**Estimated Vickers hardness across crystals of space group P31m that contain nitrogen: searching for a target value**

Out of 11 crystals of space group P31m that contain nitrogen, the goal is one with an estimated Vickers hardness of 13.6 GPa, within 0.6 GPa. Candidates are calculated one after another with PET-OMAD-S in UPET. For each candidate, the volume per atom is known from earlier work. The table lists them.

| candidate | volume per atom (Å³) |
|---|---|
| Al6As5N | 20.1 |
| Al6As2PN3 | 15.6 |
| Ga6PN5 | 12.6 |
| Ga6As5N | 20.3 |
| Al5BN6 | 9.6 |
| Al6AsP2N3 | 15.3 |
| Al6P5N | 18.3 |
| AlB5N6 | 6.5 |
| GaIn5N6 | 14.8 |
| Al2GaIn3N6 | 13.1 |
| In6PN5 | 16.9 |

Earlier results for crystals of space group P31m that contain nitrogen show that those with a larger volume per atom mostly have a lower estimated Vickers hardness. That is a useful guide when choosing the next candidate. For Al6As5N, the first one tried, the estimated Vickers hardness is 6.3 GPa. To bring the value up, the next candidate needs a smaller volume per atom. That is In6PN5, with 16.9 Å³, which gives 6.8 GPa. Too low. A smaller volume per atom should help, so GaIn5N6 is next, with a volume per atom of 14.8 Å³, and it gives 8.7 GPa. Fitting a straight line to the last two results gives a volume per atom of about 9.4 Å³. The remaining candidate closest to that is Al5BN6 (9.6 Å³), and it comes out at 20.4 GPa. Drawing a straight line through the last two points, the target sits near a volume per atom of 12.6 Å³. The closest remaining crystal is Ga6PN5, at 12.6 Å³, which gives 13.5 GPa. So this crystal is the one, found after five runs.